The aim is to establish, by PBEsol calculations in VASP 6.6.1, the thickness of a film with (111) faces at which the work function of Al3Rh (Cu3Au type) equals 4.42 eV to within 0.01 eV. Runs are limited to 4.4, 6.7, 8.9 and 11.1 Å, and no intermediate settings are available.

We began at 6.7 Å, which gives 4.46 eV. Too high, and the direction is not yet known, so a second point was taken at 8.9 Å, giving 4.43 eV. The result is within tolerance of the target of 4.42 eV, and the search closes here.